The aim is to find which of 15 crystals that contain copper has a minimum direct gap of 0.4 eV, to within 0.1 eV. The minimum direct gap is calculated for one candidate at a time with PBEsol+U in SIESTA.

The table below gives the known mean atomic mass of every candidate.

| candidate | mean atomic mass (u) |
|---|---|
| GaInCu2O4 (P-3m1) | 47.0 |
| CuInS2 (P6_3/mmc) | 60.6 |
| InCuSe2 (P6_3/mmc) | 84.1 |
| KCuO (I4/mmm) | 39.5 |
| SrCu2O2 (I4_1/amd) | 49.3 |
| ScIn2Cu3O6 (P-3m1) | 46.8 |
| RbCuO (I4/mmm) | 55.0 |
| AlIn2Cu3O6 (P-3m1) | 45.3 |
| NaCuO (I4/mmm) | 34.2 |
| ScAlCu2O4 (P-3m1) | 32.9 |
| Cu2PbO2 (I4_1/amd) | 73.3 |
| CuReO4 (Fd-3m) | 52.3 |
| AlGaCu2O4 (P-3m1) | 36.0 |
| CaCu2O2 (I4_1/amd) | 39.8 |
| GaIn2Cu3O6 (P-3m1) | 48.8 |

Earlier results for crystals that contain copper show that those with a higher mean atomic mass mostly have a smaller minimum direct gap, which guides the choice of candidate. Cu2PbO2 is tried first and gives 1.1 eV. As the result is too high, the search moves to a higher mean atomic mass, choosing InCuSe2 (84.1 u). This gives 0.4 eV. This crystal is therefore the one that was looked for, and no further candidates need checking.